**Finding the biaxial strain in the (001) plane that gives CoSi2 (fluorite) a chosen volume per atom**

The aim is to find the biaxial strain in the (001) plane at which CoSi2 (fluorite) has a volume per atom of 12.18 Å³, to within 0.02 Å³. Each trial setting is calculated with LDA using VASP. Runs are available at -4.5, -3, -1.5 and 0 % and at no other settings.

A first calculation at 0 % returns 12.31 Å³. The value obtained so far is too high. Since stretching a crystal usually gives it more volume, the next run uses -3 %, which gives 12.04 Å³. Drawing a straight line through the last two points puts the target near -1.4 %. We run the closest available setting, -1.5 %, and obtain 12.17 Å³. This is within the tolerance, so the search is complete.

Below is a summary of all runs described in this section, in the order in which they were carried out.

```
strain (%)  volume per atom (Å³)
0                          12.31
-3                         12.04
-1.5                       12.17
```